## Finding the strain along [010] under uniaxial stress at which Mg4H7F (Amm2) reaches a set maximum zone-centre phonon frequency without LO shift

Goal: a maximum zone-centre phonon frequency without LO shift of 1488 cm⁻¹ for Mg4H7F (Amm2), within 1 cm⁻¹, by adjusting the strain along [010] under uniaxial stress. All runs use PBEsol in VASP 6.6.1. Only the following settings can be used for a run: -1.5, -1, -0.5 and 0 %.

The first run, at 0 %, gives 1469 cm⁻¹. Run one was made at the extreme setting and fell short of the target. With the remaining settings all on one side, -0.5 % came next. Its result was 1478 cm⁻¹. A linear estimate from the last two runs puts the target near -1.06 %, so I run at -1 %, the closest setting available. It gives 1488 cm⁻¹. That is within the tolerance, so the search stops here.

The following table gives the complete sequence of runs, in the order I ran them.

```
strain (%)  max. phonon at Γ, no LO shift (cm⁻¹)
0                                           1469
-0.5                                        1478
-1                                          1488
```